Problem: at which pressure does the Fermi velocity of SiSn (I-4m2) reach 12.48 ×10⁵ m/s, within 0.03 ×10⁵ m/s? Calculations with PBE in the unnamed code answer this. The calculations are restricted to the settings 0, 1.5, 3 and 6 GPa.

Starting at 0 GPa gives 12.18 ×10⁵ m/s. The first run used a setting at one end of the range, and its value was too low. Only settings on one side remain, so the next run uses 3 GPa. It gives 12.47 ×10⁵ m/s. The result lies within the tolerance, and the search stops here, after two runs.